The target is a mean nearest-neighbour distance of 2.6075 Å for NbWTe2Se2 (P3m1), with a tolerance of 0.0006 Å. We vary the biaxial strain in the (0001) plane and compute each setting with LDA in VASP 6.6.1. We restrict the calculations to the settings -3, -2, -1 and 0 %, since the setup admits no others.

We start at 0 % and obtain 2.6131 Å. So far the value is too high. We know that stretching a crystal usually moves its atoms apart. The next run therefore uses -2 % and returns 2.6033 Å.

The last two runs define a line that meets the target at roughly -1.1 %. We take the nearest setting, -1 %, and get 2.6075 Å. This lies within the tolerance, and the search ends after three runs.